The question is at which share of Ag replaced by Cu the volume per atom of Ag (hcp) reaches 12.7 Å³, within 0.3 Å³. I answered it with optB88-vdW calculations in SIESTA. The settings available are 0, 25, 50, 87.5 and 100 %. No other values can be run.

Starting at 25 %, the run gives 16.5 Å³. Too high, but a single run doesn't show the trend. A second run at 87.5 % gives 12.7 Å³. The result is within the tolerance around the target, which ends the search after two runs.